## Biaxial strain in the (0001) plane as a handle on the effective electron mass of Ti3GeO8 (R3m)

What we want is the biaxial strain in the (0001) plane at which Ti3GeO8 (R3m) has an effective electron mass of 1.296 mₑ, give or take 0.004 mₑ. To find it, we run PBEsol calculations in VASP. Before guessing, remember that the setting can only be 0, +1.2, +2.4 and +3.6 %, because those are the runs we are able to do.

Our first run is at 0 %, and it returns 1.273 mₑ.

Look at where we started: an end of the range, and the value was already too low. Only one direction is left, so we go to +1.2 %, which gives 1.296 mₑ. Close enough to 1.296 mₑ, and the search ends after two runs.